## Finding a suitable longitudinal speed of sound among crystals of space group R3m

The aim is to find, among 12 crystals of space group R3m, a crystal with a longitudinal speed of sound of 3.7 km/s, allowing 0.1 km/s. Calculations with PBEsol in VASP are done for one candidate after another.

As a starting point, the following table gives the volume per atom of each candidate, taken from earlier calculations.

| candidate | volume per atom (Å³) |
|---|---|
| MgCdSe2 | 27.2 |
| Mg2ZnCd2Te5 | 32.6 |
| GaIn4Sb2P3 | 27.8 |
| Cd4HgSe4S | 27.7 |
| GaInN2 | 13.4 |
| RbBrO3 | 17.6 |
| NaBiTeSe | 29.2 |
| Mg4HgS5 | 23.1 |
| Zn3CdSiSnO8 | 11.2 |
| Ga3AlAs4 | 22.7 |
| SnTe | 31.1 |
| Cd5Se4S | 27.5 |

Earlier results give a useful pointer here: among crystals of space group R3m, those with a larger volume per atom tend, in most cases, to have a lower longitudinal speed of sound.

1. A first calculation on MgCdSe2 yields 3.9 km/s.
2. Being above the target, this result leads us to NaBiTeSe, which has a larger volume per atom of 29.2 Å³. The calculation returns 3.0 km/s.
3. From a linear estimate based on the last two results, the target should lie at a volume per atom near 27.6 Å³. The nearest remaining candidate, Cd4HgSe4S at 27.7 Å³, gives 3.5 km/s.
4. Fitting a straight line to the last two results places the target at a volume per atom of about 27.1 Å³. Among those left, Cd5Se4S with 27.5 Å³ comes closest, and the calculation returns 3.7 km/s.

That crystal meets the target within the tolerance, so the search concludes here, having taken four runs.